Target: a density of 1.3 g/cm³, within 0.1 g/cm³, for one of 10 crystals that contain magnesium. Calculations are done one at a time with PBE in the unnamed code.

Known mean atomic masses of the candidates:

\begin{tabular}{lrr}
\hline
candidate & structure & mean atomic mass (u) \\
\hline
MgH2 & C222\_1 & 8.8 \\
MgO & P3m1 & 20.2 \\
Mg8O7 & Fm-3m & 20.4 \\
Mg2Si3 & C2/m & 26.6 \\
MgTeF6 & Pm-3m & 33.2 \\
Mg3W & Cu3Au type & 64.2 \\
Mg5Te2 & P3m1 & 53.8 \\
MgF3 & R-3m & 20.3 \\
Mg5Te3 & P-3m1 & 63.0 \\
MgPtS3 & P6/mmm & 63.1 \\
\hline
\end{tabular}

Earlier results for crystals that contain magnesium show that those with a higher mean atomic mass mostly have a higher density. This guides the choice. Run 1 is Mg5Te3. Result: 3.7 g/cm³. The result is above target. Next comes Mg8O7, whose mean atomic mass is lower at 20.4 u, and it gives 3.3 g/cm³. Since the value is too high, a crystal with a lower mean atomic mass is chosen next. This is MgH2, with 8.8 u, and it gives 1.3 g/cm³. This is the crystal that was looked for, so the search stops here.